Among 8 crystals of space group C222, one with a formation energy of -0.412 eV/atom, within 0.090 eV/atom, was sought. Each candidate was calculated in turn with r2SCAN in VASP 6.6.1.

Values of the mean nearest-neighbour distance from earlier calculations are given below for all candidates.

| candidate | mean nearest-neighbour distance (Å) |
|---|---|
| Zr2TiSnO8 | 2.0093 |
| Ta2MoSi6 | 2.5497 |
| Zr3HfS8 | 2.5301 |
| AuPdBi8 | 2.9281 |
| CoAuSn8 | 2.6979 |
| Zn6Te4SeS | 2.5189 |
| HfTa2Ge6 | 2.6762 |
| TiGe2O6 | 1.7566 |

Among crystals of space group C222, earlier results had shown that the formation energy was mostly higher where the mean nearest-neighbour distance was larger. The candidates were picked with this in mind.

The calculation for CoAuSn8, taken first, gave 0.031 eV/atom.

Too high, so the search moved to a smaller mean nearest-neighbour distance, choosing Zr3HfS8 at 2.5301 Å. It gave -1.711 eV/atom.

By a straight line through the last two points, the target lay at a mean nearest-neighbour distance of about 2.6552 Å. Among the remaining candidates HfTa2Ge6 was nearest (2.6762 Å) and gave -0.286 eV/atom.

Drawing a straight line through the last two results gave a mean nearest-neighbour distance of about 2.6633 Å. Ta2MoSi6, at 2.5497 Å, was closest among those left and gave -0.424 eV/atom.

This was the crystal that was sought, and the search stopped after four runs.